## Search for the pressure at which K2CuBiBr6 (Fm-3m) reaches a target maximum zone-centre phonon frequency without LO shift

The maximum zone-centre phonon frequency without LO shift of K2CuBiBr6 (Fm-3m) is to reach 193 cm⁻¹, within 2 cm⁻¹, by choice of the pressure. Runs use PBE in GPAW. No settings other than 0, 1, 2 and 4 GPa are available for runs.

First run at 0 GPa: 170 cm⁻¹. The result of the first run, made at an end of the range, is too low. Only settings on one side are left, and 1 GPa comes next, giving 182 cm⁻¹. A linear estimate through the last two results gives about 1.9 GPa. Nearest available is 2 GPa: 193 cm⁻¹. This meets the target within the tolerance. The search ends after three runs.